This search goes through 11 crystals of space group R-3m to find a formation energy of −0.75 eV/atom, within 0.06 eV/atom. We calculate the formation energy with MS-PBEl in VASP for one crystal at a time.

We know the mean nearest-neighbour distance of each candidate from earlier calculations, and the table shows these values.

| candidate | mean nearest-neighbour distance (Å) |
|---|---|
| V2GaC | 2.191 |
| Nb2GaC | 2.344 |
| Ti2GaC | 2.291 |
| ScInS2 | 2.757 |
| TaW2B6 | 1.946 |
| Ta2WB6 | 1.956 |
| KScS2 | 2.776 |
| Hf2GaC | 2.424 |
| CoNiSe2 | 2.297 |
| NaScS2 | 2.685 |
| CoNiO2 | 1.849 |

Earlier results for crystals of space group R-3m show that those with a larger mean nearest-neighbour distance mostly have a lower formation energy, and this guides the choice of the next candidate.

1. A first calculation for TaW2B6 yields −0.23 eV/atom.
2. This is too high, so the next candidate has a larger mean nearest-neighbour distance: V2GaC, with 2.191 Å. It gives −0.47 eV/atom.
3. A linear estimate from the last two results points to a mean nearest-neighbour distance near 2.477 Å. The closest remaining candidate is Hf2GaC (2.424 Å), which yields −0.79 eV/atom.

This value meets the target of −0.75 eV/atom, so the search has found its crystal.